Using UPET at the PET-MAD-S 1.6+D3(BJ) level, we search for the pressure that brings the volume per atom of MoAsBr (R3m) to 20.34 Å³ within 0.03 Å³. The accessible settings are limited to 0, 0.5, 1 and 2 GPa.

Initially, at 0 GPa, the value is 20.53 Å³. Because pressure lowers the volume per atom, a result that is too high points to 0.5 GPa as the next setting. This run gives 20.34 Å³. This value is within the tolerance, and the search stops here after two runs.